The question is which biaxial strain in the (001) plane gives CuAu (P4/mmm) a basal-plane Drude plasma energy of 8.731 eV, within 0.020 eV. It was answered by calculations with PBEsol in VASP 6.6.1. Bear in mind that we can only look at 0, +0.5, +1 and +1.5 %, since those are the settings for which runs can be done here.

At 0 %, the starting point, the result is 8.375 eV. The first run sat at one end of the available settings and its value came out too low. That leaves only the settings on one side, so the next run uses +1 %, which gives 8.668 eV.

The last step went the right way but not far enough, so the next run is at +1.5 %, further on. It gives 8.774 eV. Here the available settings are simply too coarse. The target of 8.731 eV falls between neighbouring settings +1 % and +1.5 %, and neither result is within the tolerance. Interpolating in a straight line gives about +1.30 %. The closest actual result is 8.774 eV, for +1.5 %.